Finding the pressure that gives In (I4/mmm) the wanted volume per atom

This page tracks a search: what pressure brings the volume per atom of In (I4/mmm) to 25.832 Å³, to within 0.060 Å³? The calculations use WC in SIESTA 5.4.2. Only 0, 0.5, 1 and 2 GPa are available as settings for the runs.

Starting at 0 GPa, we obtain 26.234 Å³. The current value is too high. Physics tells us that pressure lowers the volume per atom. On that basis we pick 0.5 GPa next and get 25.943 Å³. The direction is right but the step falls short. A run at 1 GPa gives 25.667 Å³. No setting reaches 25.832 Å³ within the tolerance. The target lies between the results for 0.5 GPa and 1 GPa, but neither comes close enough. The closest is 0.5 GPa, with 25.943 Å³. A straight line between the two results reaches 25.832 Å³ at about 0.70 GPa.